Using revTPSS in VASP 6.6.1, we calculate the effective hole mass of 9 crystals of space group P3m1 one at a time until one lies within 0.06 mₑ of 0.59 mₑ. The crystal structures were relaxed with r2SCAN before these calculations. For each candidate the band gap is already known from previous calculations, as shown below.

```
candidate	band gap (eV)
HfSiC2	0.84
Mg2Cd4Se3S3	1.29
ZnPb2Te2Se	0.56
Si2GePbO8	1.56
Cd4Pb2Se3S3	1.41
Zn2Cd4Se3S3	0.92
Mn2Cd4Se3S3	0.34
TiSi2GeO8	4.57
ZrSiC2	0.32
```

For crystals of space group P3m1, earlier results link a larger band gap to a larger effective hole mass in most cases. The choice of candidates follows this rule. For Mn2Cd4Se3S3, the first candidate, the calculation gives 0.36 mₑ. The value is too low. ZnPb2Te2Se, with a larger band gap of 0.56 eV, comes next and gives 0.57 mₑ. This crystal is the one that was looked for, and the search ends.